Finding the biaxial strain in the (001) plane at which Ni4SiGe3 (Pm) reaches the wanted volume per atom

The question here is at which biaxial strain in the (001) plane the volume per atom of Ni4SiGe3 (Pm) reaches 13.40 Å³, within 0.02 Å³. I answered it with MACE-MPA-0 calculations in MACE 0.3.16. Keep in mind that we can run it at 0, +1, +2 and +3 %, and at no other setting.

Starting at 0 %, the result was 13.28 Å³. The value so far is too low. Since stretching a crystal usually gives it more volume, the next setting belongs on the side that corrects this, so I tried +1 %, which gives 13.39 Å³. That meets the target within the tolerance, so there was no need to go further. In all, the search used two runs.